At which strain along [11-20] under uniaxial stress does the volume per atom of SiGe (wurtzite) come to 21.089 Å³, within 0.030 Å³? This was determined from PBEsol calculations performed in GPAW. Runs are available at -2.4, -1.2, 0, +1.2 and +2.4 % and at no other settings.

At 0 %, the initial run gave a value of 21.423 Å³. It is known that stretching a crystal usually gives it more volume. With the current value too high, the search moved to -2.4 %, where the result was 21.098 Å³. With this value inside the tolerance, the search was concluded.